# Screening crystals of space group I-4 by mean nearest-neighbour distance

I looked for a crystal among 12 crystals of space group I-4 with a mean nearest-neighbour distance of 2.3763 Å within 0.0300 Å, calculating one candidate at a time with PBEsol in GPAW.

For every candidate, the mean atomic mass is known in advance:

| candidate | mean atomic mass (u) |
|---|---|
| Al4SeC2S | 30.4 |
| BeCdSi2P4 | 37.7 |
| BaSrHfTiO6 | 54.7 |
| BaCaW2O8 | 56.1 |
| ZnCu2GeTe4 | 96.9 |
| NaLiGa2Te4 | 85.0 |
| AlGa4Sb5 | 91.5 |
| BeCdSi2As4 | 59.7 |
| MgCdGe2As4 | 72.7 |
| AlNO4 | 17.5 |
| NaLaW2Se8 | 96.8 |
| ZrGeSn2O8 | 44.1 |

Among crystals of space group I-4, a higher mean atomic mass has mostly gone with a larger mean nearest-neighbour distance in earlier results. That guided the choice here.

First candidate: ZrGeSn2O8, giving 1.9352 Å. Since the value is too low, the next choice is MgCdGe2As4, whose mean atomic mass is higher at 72.7 u. The result is 2.4872 Å. The last two results give a linear estimate of about 67.0 u for the mean atomic mass. Among the remaining candidates, BeCdSi2As4 is nearest at 59.7 u. It gives 2.3458 Å. The search is finished without a match. Going by the results so far and the rule that guided the search, the mean atomic mass of the wanted crystal should lie between 59.7 u and 72.7 u, and none of the untried candidates lies in that range. The closest result was that of BeCdSi2As4, at 2.3458 Å. This took three runs in total.